Crystals that contain arsenic: picking a crystal by its effective electron mass

Which of 11 crystals that contain arsenic has an effective electron mass of 0.123 mₑ, within 0.030 mₑ? You calculate the effective electron mass for one candidate at a time with r2SCAN in VASP.

Previous calculations supply the minimum direct gap of all candidates, listed below.

| candidate | minimum direct gap (eV) |
|---|---|
| Al5B2As7 (R3m) | 0.7 |
| Ag3AsO3 (R3c) | 2.4 |
| KAsF6 (R-3) | 6.3 |
| Li6BiAs (P4/mmm) | 1.0 |
| Al4GaB3As8 (Cm) | 0.8 |
| GaAl3As4 (Cm) | 1.5 |
| BaSrAs2O6 (Cm) | 2.2 |
| Mg6Sb3As (R-3m) | 0.6 |
| Al5SbAs5P (Cm) | 1.0 |
| GaAsO3 (R3m) | 4.1 |
| SrSiAs2 (I-42d) | 1.4 |

Past results for crystals that contain arsenic guide the search. In these crystals a larger minimum direct gap mostly means a larger effective electron mass. For BaSrAs2O6, the first candidate, you obtain 0.373 mₑ. To bring the value down, you take Al5B2As7, with a smaller minimum direct gap (0.7 eV), and obtain 0.120 mₑ. The value is close enough to 0.123 mₑ, so this crystal is the answer.